This search asks which of 9 films with (10-10) faces reaches a surface energy of 1.7 J/m², with a tolerance of 0.1 J/m². The calculations use PET-MAD-S 1.6 in UPET and treat the candidates one by one.

Before we start, it helps to look at what earlier calculations tell us. The following table gives the mean nearest-neighbour distance for each candidate.

```
candidate        crystal structure    film  mean nearest-neighbour distance (Å)
PdSb(10-10)              NiAs type  10.6 Å                                 2.70
Al6CuPt2(10-10)              P-3m1  14.3 Å                                 2.48
AlCd(10-10)                   R-3m   6.0 Å                                 2.87
Ga2InN3(10-10)               P-3m1   5.3 Å                                 1.90
La2Sn(10-10)              P6_3/mmc  14.7 Å                                 3.22
PtIr(10-10)                   R-3m   6.3 Å                                 2.64
ZrTa2C3(10-10)               P-3m1   8.4 Å                                 2.09
WN(10-10)                 wurtzite   7.5 Å                                 1.96
MgSe(10-10)               wurtzite  18.3 Å                                 2.54
```

For films with (10-10) faces, earlier results suggest that a larger mean nearest-neighbour distance usually goes together with a lower surface energy. This gives us a useful hint about which candidate to try next. To get started, we calculate AlCd(10-10) and obtain 0.7 J/m². The result is too low. Following our rule, we turn to Al6CuPt2(10-10), which has a smaller mean nearest-neighbour distance of 2.48 Å, and obtain 1.7 J/m². With this result we have found the crystal we were after, and no further calculations are needed. In total, the search for 1.7 J/m² took two runs.